Task: find the pressure at which the change in volume per atom of Mg3Zn2Cd3S8 (C2/m) reaches -1.79 %, within 0.20 %. Calculations with PBE in VASP 6.6.1 answer this. At 1.5, 3, 4.5 and 6 GPa a run is possible, and at no other setting.

A first calculation at 3 GPa returns -3.59 %. Below target. A second run at 6 GPa is needed to see the direction, and it gives -6.58 %. By a linear estimate, the target lies near 1.2 GPa. The next run uses the nearest setting, 1.5 GPa, and returns -1.89 %. Here the search ends, since the result is within the tolerance.